### Finding the wanted volume per atom among crystals of space group C2/m

You want to know which of 11 crystals of space group C2/m comes to a volume per atom of 16.4 Å³, give or take 0.6 Å³. I work through them one at a time with PBEsol in CP2K.

The mean atomic mass is known for all candidates, as listed below.

| candidate | mean atomic mass (u) |
|---|---|
| KHgO | 85.23 |
| Sr4GeSnO8 | 47.84 |
| W2MoSi6 | 70.24 |
| Li2AlGaO4 | 21.82 |
| Pb6Te3Se2S | 151.33 |
| Hf2SiGeO8 | 48.81 |
| LaFe2Ir2As12 | 90.24 |
| GeSn | 95.67 |
| Sr2TiSnO6 | 43.78 |
| Zr3SiO8 | 35.81 |
| Hf8C3N3 | 107.57 |

For crystals of space group C2/m, earlier results show the mean atomic mass and the volume per atom mostly rising together. I use this to pick the next candidate.

My first calculation is for Hf2SiGeO8 and gives 10.6 Å³.

The value is too low. Next is KHgO, with a higher mean atomic mass of 85.23 u, and it gives 25.0 Å³.

A linear estimate places the target at a mean atomic mass near 63.48 u. Among the remaining crystals, W2MoSi6 with 70.24 u is closest. It gives 13.4 Å³.

After three runs, the search ends without a match. The results so far and the rule behind the search point to a crystal with a mean atomic mass between 70.24 u and 85.23 u, but none of the untried candidates lies in that range. The closest value comes from W2MoSi6, at 13.4 Å³.